Finding the pressure at which TaNb2N3 (C2/m) attains a chosen lattice parameter c

I sought the pressure at which the lattice parameter c of TaNb2N3 (C2/m) reaches 5.378 Å within 0.002 Å, using PBE calculations in VASP 6.6.1. Calculations can be carried out only at the following settings: 0, 2.5, 5 and 7.5 GPa.

I began at 0 GPa and obtained 5.409 Å.

Given that pressure usually shortens the lattice parameters, and that the value so far was too high, the appropriate next setting was 5 GPa. At this setting I found 5.379 Å. This lies within the tolerance around the target of 5.378 Å, so I ended the search after two runs.